Search for a wanted ionisation energy among films that contain arsenic

This memo describes a search among 17 films that contain arsenic for a crystal whose ionisation energy is 5.36 eV, within 0.03 eV. Each candidate is calculated in turn with PBE+D3(BJ) in CP2K. The calculations were performed on crystal structures previously relaxed with PBE.

For each candidate, the band gap has been calculated before. These values are collected in the table below.

```
candidate           crystal structure                     film  band gap (eV)
Ga2AsN(11-20)                    P3m1                    5.4 Å          0.497
In2AsP(11-20)                     R3m                    6.4 Å          0.629
Ga4CdAs4Se(11-20)                 R3m                    8.2 Å          1.146
Al3In2As3P2(11-20)                R3m                    8.2 Å          1.310
Al3B3AsN5(11-20)                    –   9 Å, As at the surface          1.462
Al3SbAsP(010)                    Imm2                    8.2 Å          0.744
Ba3Zn2As4(010)                   C2/m                    4.5 Å          0.384
InAs(11-20)                  wurtzite                    4.4 Å          1.831
GaIn2SbAs2(11-20)                P3m1                    8.8 Å          0.786
Al3Ga2SbAs4(11-20)                R3m                    4.1 Å          1.707
Ga4InSb2As3(010)                 Imm2                    8.5 Å          0.361
AlIn2As3(11-20)                  P3m1                    4.3 Å          1.728
Al4GaAs5(11-20)                   R3m                    8.1 Å          1.163
BAs(110)                  zinc blende                   15.3 Å          0.389
In2BAs3(11-20)                   P3m1                    4.1 Å          1.462
Ga5Sb3As2(110)                      –  11 Å, As at the surface          0.355
Al2Ga2InAs5(010)                   Cm                    8.2 Å          1.163
```

Among films that contain arsenic, a larger band gap has mostly gone together with a higher ionisation energy in earlier results, and the search uses this to choose the next candidate.

1. We start with BAs(110), which gives 5.07 eV.
2. Since the value is too low, the next choice is Al3SbAsP(010), with a larger band gap of 0.744 eV. The result is 5.03 eV.
3. With Al3SbAsP(010), the value moved away from the target despite the rule of thumb, so the band gap is not the whole story. The search carries on from here. Since the value is too low, the next choice is Ga4CdAs4Se(11-20), with a larger band gap of 1.146 eV. The result is 5.12 eV.
4. The result is below the target. We therefore move to a crystal with a larger band gap, namely Al3In2As3P2(11-20) (1.310 eV), which gives 5.38 eV.

The result lies within the tolerance, which makes this the crystal the search set out to find.